**Searching crystals that contain indium for a given estimated Vickers hardness**

Goal: find, among 10 crystals that contain indium, a crystal with an estimated Vickers hardness of 4.7 GPa, within 0.1 GPa. We run PBEsol in SIESTA 5.4.2 on one candidate at a time.

Earlier calculations give us the formation energy for each candidate, listed here:

<table>
<tr><th>candidate</th><th>formation energy (eV/atom)</th></tr>
<tr><td>AlIn2Sb3 (I-4m2)</td><td>−0.09</td></tr>
<tr><td>In4Sb3P (P-43m)</td><td>−0.08</td></tr>
<tr><td>GaIn2Sb2As (Imm2)</td><td>−0.11</td></tr>
<tr><td>GaInP2 (P3m1)</td><td>−0.25</td></tr>
<tr><td>In5As2N3 (I-4m2)</td><td>0.00</td></tr>
<tr><td>In3AsP2 (P3m1)</td><td>−0.20</td></tr>
<tr><td>GaInSbAs (Pmm2)</td><td>−0.15</td></tr>
<tr><td>In5Sb3As2 (I-4m2)</td><td>−0.11</td></tr>
<tr><td>In3AsP2 (I-4m2)</td><td>−0.20</td></tr>
<tr><td>GaInAs2 (P3m1)</td><td>−0.24</td></tr>
</table>

For crystals that contain indium, a higher formation energy has mostly gone with a lower estimated Vickers hardness in earlier results, so that's a useful guide here.

1. We start with In3AsP2 (P3m1), and its estimated Vickers hardness comes out at 4.5 GPa.
2. Since the result is below the target, we pick GaInAs2 with its lower formation energy of −0.24 eV/atom. That gives 4.7 GPa.

This crystal fits, and the search ends after two runs.